At which biaxial strain in the (001) plane does YBiSbBrO4 (I4/mmm) reach a maximum zone-centre phonon frequency without LO shift of 534.48 cm⁻¹, within 2.00 cm⁻¹? We settle this with PET-OMat-S calculations done in UPET. The setup allows runs at -0.75, 0, +0.75 and +1.5 % only, and nothing in between.

Our first calculation was done at 0 %. It gives 545.16 cm⁻¹.

The value is above the target. With only one point we cannot yet see the direction, so the next run was at +0.75 %, giving 533.28 cm⁻¹.

That meets the target of 534.48 cm⁻¹ within the tolerance, which ends the search after two runs.